Which of 10 films with (100) faces that contain silicon has a work function of 3.99 eV, within 0.04 eV? Each candidate is calculated in turn. The calculations use LDA in CP2K.

Earlier calculations supply the mean nearest-neighbour distance. The table gives it for every candidate.

| candidate | crystal structure | film | mean nearest-neighbour distance (Å) |
|---|---|---|---|
| Ti2SiGe3(100) | C2 | 4.3 Å | 2.522 |
| TiSi2(100) | Fddd | 4.7 Å | 2.425 |
| ZrCuSiAs(100) | P4/nmm | 3.6 Å | 2.435 |
| Zr3Si2(100) | P4/mbm | 7.1 Å | 2.588 |
| NiSi(100) | – | 8 Å, Si at the surface | 2.241 |
| ZrCo2Si2(100) | I4/mmm | 7.4 Å | 2.303 |
| Si2Ge2SnC(100) | Imm2 | 5.4 Å | 2.141 |
| La2GaCo2Si(100) | – | 8 Å, Ga at the surface | 2.438 |
| TiSi(100) | Cmmm | 14.5 Å | 2.585 |
| ZrTiSi2(100) | Pmn2_1 | 7.5 Å | 2.469 |

The candidates are films with (100) faces that contain silicon. For such films with (100) faces that contain silicon, earlier results link a larger mean nearest-neighbour distance with a smaller work function in most cases. The choice relies on this link.

The search starts with Zr3Si2(100). The result is 3.88 eV.

The result is below the target. So a crystal with a smaller mean nearest-neighbour distance comes next: Ti2SiGe3(100), at 2.522 Å. It yields 4.58 eV.

Drawn straight through the last two results, the line meets the target near 2.578 Å in mean nearest-neighbour distance. TiSi(100) comes nearest of the rest, at 2.585 Å. The value is 4.01 eV.

This crystal is the one sought. The search ends.